Adjusting biaxial strain in the (0001) plane to reach a target volume per atom in ScInCu2O4 (P-3m1)

Goal: find the biaxial strain in the (0001) plane at which the volume per atom of ScInCu2O4 (P-3m1) equals 12.91 Å³ to within 0.06 Å³. Method: PBEsol calculations in Quantum ESPRESSO. Only the following settings can be used in a run: -3, -1.5, 0, +1.5 and +3 %.

At 0 %, the first run gives 13.02 Å³.

The next run uses -3 % and gives 12.47 Å³. This choice follows from two facts: the value so far is too high, and stretching a crystal usually gives it more volume.

Since the target falls between the values at -3 % and 0 %, we try -1.5 %, between these two settings. The result is 12.74 Å³.

The search ends without a match. The target of 12.91 Å³ lies between the results for the neighbouring settings -1.5 % and 0 %, but neither result is within the tolerance. The closer of the two is 0 %, with 13.02 Å³. A straight line between the two results reaches the target at about -0.6 %.

Here are all the runs from the steps above, in the order in which they were made.

| strain (%) | volume per atom (Å³) |
|---|---|
| 0 | 13.02 |
| -3 | 12.47 |
| -1.5 | 12.74 |